### Which biaxial strain in the (0001) plane gives ZnS (P6_3mc) the wanted volume per atom?

The question here is at which biaxial strain in the (0001) plane the volume per atom of ZnS (P6_3mc) reaches 18.076 Å³, within 0.060 Å³. Calculations with PBEsol in VASP answer it. Keep in mind that we can only run the calculations at -4.5, -3, -1.5 and 0 %, so the answer has to be one of those settings.

Starting at 0 %, the value is 19.237 Å³. The current result is too high, and stretching a crystal usually gives it more volume. Putting those two together, the next setting to try was -1.5 %. It gave 18.848 Å³. A straight line through the last two runs reaches the target at about -4.5 %. The nearest setting available is -4.5 %, which gives 18.082 Å³. That is within the tolerance, so the search stops here.

Below are all the runs described above, listed in the order I made them.

| strain (%) | volume per atom (Å³) |
|---|---|
| 0 | 19.237 |
| -1.5 | 18.848 |
| -4.5 | 18.082 |